The task is to find which of 9 crystals of space group P3m1 has a minimum direct gap of 1.4 eV, within 0.1 eV. Single-candidate runs with PBEsol in SIESTA are used. The formation energy of each candidate, known from earlier calculations, is listed below.

```
candidate	formation energy (eV/atom)
Zn3CdSe2S2	-0.689
Mg2HgS3	-1.040
AgSbSe2	-0.008
HfSi3O8	-2.791
YAgSe2	-1.069
GaIn2AsP2	-0.244
YSc2In3N6	-1.106
HgPbS2	-0.317
CdPbTeSe	-0.300
```

Earlier results for crystals of space group P3m1 show that those with a higher formation energy mostly have a smaller minimum direct gap. This guides the choice of candidates.

1. First, HfSi3O8 is calculated, giving 4.9 eV.
2. The result is too high. Zn3CdSe2S2, with a higher formation energy of −0.689 eV/atom, follows and gives 1.5 eV.

This meets the target within the tolerance, and the search among the crystals ends here.